## Identifying a crystal with a prescribed minimum direct gap among crystals of space group R3m

The aim is to identify which of 10 crystals of space group R3m has a minimum direct gap of 4.080 eV, to within 0.100 eV. The minimum direct gap is calculated with LAK in VASP, one candidate at a time. Previous calculations have established the mean nearest-neighbour distance of each candidate. The table below presents these values.

```
candidate,mean nearest-neighbour distance (Å)
HfPbO3,2.1158
RbBrO3,1.9471
RbS3Br,2.5422
MgZnTe2,2.7308
HfSnO3,2.0632
KBrO3,1.9103
GaAlP2,2.3091
NaPCO,1.6410
InAlSb2,2.7575
HfGeO3,2.0014
```

Among crystals of space group R3m, a larger mean nearest-neighbour distance has generally been found to accompany a smaller minimum direct gap in earlier results. The selection of candidates is guided accordingly.

1. The search begins with MgZnTe2, for which the calculation gives 1.937 eV.
2. Since the result falls short of the target, the next candidate is chosen with a smaller mean nearest-neighbour distance. This is HfPbO3, with a mean nearest-neighbour distance of 2.1158 Å, and its calculation yields 3.676 eV.
3. A linear estimate from the last two results puts the target near a mean nearest-neighbour distance of 1.9729 Å. The closest remaining candidate is RbBrO3 (1.9471 Å), which yields 4.325 eV.
4. Linear estimation from the two latest results indicates a mean nearest-neighbour distance of about 2.0108 Å. Of those remaining, HfGeO3 (2.0014 Å) is the nearest, and it gives 4.130 eV.

With this result, the crystal sought has been found, the target of 4.080 eV having been met after four runs.